## Finding a suitable volume per atom among crystals that contain selenium

We have 17 crystals that contain selenium and want one with a volume per atom of 29.543 Å³, within 0.500 Å³. The volume per atom is calculated for one candidate at a time, with PET-OMat-S using UPET.

The following table lists the candidates together with their mean atomic mass, which is already known.

| candidate | mean atomic mass (u) |
|---|---|
| MgCd2Se2S (Imm2) | 73.19 |
| Fe3Ni3Se4 (Cm) | 65.95 |
| Nb2SeS (P-6m2) | 74.21 |
| AgBiSe2 (P4/mmm) | 118.70 |
| LaSeF (P6_3/mmc) | 78.96 |
| WSeO6 (P4/mmm) | 44.85 |
| Zn2TeSe (P-6m2) | 84.33 |
| Zn7Te5Se2 (R3m) | 89.54 |
| Zn4CdSe3S2 (R3m) | 67.50 |
| NaLaSe2 (R-3m) | 79.96 |
| Na3NbSe4 (I-43m) | 59.72 |
| Mg2Hg2TeSe2S (Pm) | 95.92 |
| Sn2Pb2TeSe2S (Pmmm) | 121.18 |
| Cu3AsSe4 (P-43m) | 72.68 |
| Pb6Te3SeS2 (P31m) | 147.42 |
| MgZnSe2 (Cm) | 61.91 |
| Cd3Se2S (C2/m) | 87.87 |

In earlier results for crystals that contain selenium, the mean atomic mass and the volume per atom have mostly risen together, so that a higher mean atomic mass usually means a larger volume per atom. We follow this pattern when choosing the next candidate.

Our first choice is MgZnSe2, and its volume per atom turns out to be 25.288 Å³. That is too low, so the next candidate should have a higher mean atomic mass: NaLaSe2, at 79.96 u. It gives 28.971 Å³. Joining the last two results with a straight line points to a mean atomic mass near 82.76 u. The closest remaining candidate is Zn2TeSe, at 84.33 u, which yields 21.820 Å³. Contrary to the rule of thumb, Zn2TeSe takes us further from the target. This shows that the mean atomic mass is not the only thing that matters, and we go on. As the value falls short of the target, a crystal with a higher mean atomic mass is chosen next. This is Sn2Pb2TeSe2S, at 121.18 u, and the result is 29.592 Å³. That is close enough to 29.543 Å³, and the search ends with this crystal.